To find the share of Mg replaced by Cd at which the band gap of Mg4SiSnO8 (F-43m) comes to 3.136 eV, give or take 0.100 eV, I did a series of PBEsol runs in the unnamed code. Runs are possible at 0, 25, 50, 75 and 100 % and at no other settings.

At 50 % the result is 1.320 eV. That is too low, and one run does not show which way to go, so I tried 25 %. It gives 1.862 eV. That step went the right way but not far enough, so I went further, to 0 %. It gives 3.121 eV. This lies within the tolerance, which ends the search after three runs.